Using r2SCAN in the unnamed code, we search for the biaxial strain in the (0001) plane that brings the maximum zone-centre phonon frequency without LO shift of Ti2AlCuO6 (R3) to 746 cm⁻¹, accepting any result within 3 cm⁻¹. We can run the calculation at -1.2, 0, +1.2 and +2.4 %, but not at settings between these values.

The search begins at 0 %, with a result of 727 cm⁻¹. Too low, and with one run we do not know in which direction to change the setting. The second run, at +2.4 %, gives 694 cm⁻¹. A linear estimate from the two most recent runs gives about −1.4 %. The nearest available setting is −1.2 %, which yields 745 cm⁻¹. This result is inside the tolerance, so the search is complete.

All runs mentioned above appear in the table below, in the same order in which they were made.

| strain (%) | max. phonon at Γ, no LO shift (cm⁻¹) |
|---|---|
| 0 | 727 |
| 2.4 | 694 |
| −1.2 | 745 |